My aim was a crystal with a volume per atom of 21.175 Å³, within 0.800 Å³, chosen from 14 crystals that contain zinc. I calculated each candidate's volume per atom in turn with SevenNet-l3i5 in SevenNet 0.13.0.

The mean atomic mass is already known for all candidates, as listed here:

| candidate | structure | mean atomic mass (u) |
|---|---|---|
| Zn2SiO4 | Pbam | 31.8 |
| ZnBe2F6 | C222 | 21.9 |
| SrZnO2 | R-3m | 46.2 |
| ZnGa2O4 | spinel | 38.4 |
| MgZrZnRu | F-43m | 70.5 |
| ZnCdTe2 | R-3m | 108.2 |
| MgZnSe2 | Cmmm | 61.9 |
| Ba2ZnWO6 | Fm-3m | 62.0 |
| Mn3Zn4Ni | Cmmm | 60.6 |
| Sc2ZnPb | P4/mmm | 90.6 |
| Zn5CuO6 | P-4m2 | 40.5 |
| ZnCdTeSe | Pmm2 | 96.1 |
| MgZn4Te5 | R3m | 92.4 |
| Mg2Zn3CdO6 | R3 | 37.8 |

To pick the next candidate, I leaned on a pattern seen in earlier results for crystals that contain zinc: where the mean atomic mass is higher, the volume per atom is mostly larger as well.

The first candidate is ZnGa2O4, and its volume per atom comes out as 10.807 Å³. The value is too low, so the next candidate has a higher mean atomic mass: MgZrZnRu, at 70.5 u, giving 17.083 Å³. Drawing a straight line through the last two results, I expect the target near a mean atomic mass of 91.4 u. The closest candidate left is Sc2ZnPb, at 90.6 u, which gives 21.614 Å³. That value is what I was looking for, so the search ends with this crystal.